## CdTe (zinc blende): locating the share of Te replaced by Se that yields a chosen lattice parameter a

The aim is to find the share of Te replaced by Se that brings the lattice parameter a of CdTe (zinc blende) to 6.491 Å, within a tolerance of 0.020 Å. The calculations are carried out with PBEsol in VASP 6.6.1. The accessible settings are limited to 0, 25, 50, 75 and 100 %, and the answer is therefore confined to these values.

A first calculation was made at 100 %. It gave 6.090 Å. Because the first run was made at the extreme setting and its result was too low, the search can proceed in one direction only. The run at 75 % followed and gave 6.192 Å. A straight line through the last two runs reaches the target at about 2 %. The nearest available setting, 0 %, gave 6.493 Å. The target is thus met within the tolerance, and the search concludes.